Density of CdCl2 (R-3m) as a function of biaxial strain in the (0001) plane

For CdCl2 (R-3m), the biaxial strain in the (0001) plane is varied until the density lies within 0.01 g/cm³ of 3.91 g/cm³. The density at each setting is calculated with PET-OMat-S+D3(BJ) in UPET 0.3.1. Runs are available only at 0, +1.5, +3 and +4.5 %.

A first calculation at +4.5 % yields 3.86 g/cm³. The result so far is too low. Since stretching a crystal usually lowers its density, the next run uses +3 %, which gives 3.91 g/cm³. The search is complete after two runs, since this value is within the tolerance.